Runs with PBEsol in VASP determine at which share of Al replaced by Ga the formation energy of Al2AsP (Pmc2_1) comes to -0.499 eV/atom, within 0.008 eV/atom. Runs can be made at 0, 25, 50, 75 and 100 % and at no other settings.

A first run at 50 % gives -0.416 eV/atom. This is too high, and one run does not show which way to go. A second run at 25 % gives -0.457 eV/atom.

The last step went the right way but not far enough, so 0 % is next. It gives -0.497 eV/atom. This lies within the tolerance, and the search is complete.